This section searches 9 crystals of 5 elements for one whose formation energy equals −0.356 eV/atom, allowing a deviation of 0.080 eV/atom. Each candidate is calculated separately in GPAW 26.7.0 with PBEsol. Each candidate is listed below together with its mean atomic mass, which is already known.

| candidate | structure | mean atomic mass (u) |
|---|---|---|
| BaSrZnTeO6 | F-43m | 51 |
| Mg4Si2GeSnO12 | P1 | 27 |
| BaNaRePbO6 | F-43m | 65 |
| Al8CoNiPt2Ru4 | I4/mmm | 70 |
| Y4Mg2Ni2CuAg | Amm2 | 69 |
| BaSrZrHfO6 | Pmmm | 59 |
| MnFePb4Te2Se4 | P3m1 | 126 |
| ZrSnTeSeS2 | Pc | 80 |
| Zn2Pb4TeSe4S | Amm2 | 120 |

Among crystals of 5 elements, a higher mean atomic mass has generally been found to accompany a higher formation energy in earlier results. The selection of candidates is guided accordingly.

For ZrSnTeSeS2, the first crystal considered, the formation energy comes out as −0.796 eV/atom.

This value is too low, so a crystal with a higher mean atomic mass is considered next: Zn2Pb4TeSe4S, whose mean atomic mass is 120 u. It gives −0.368 eV/atom.

The result matches the target of −0.356 eV/atom within the tolerance, so this crystal is identified as the one sought.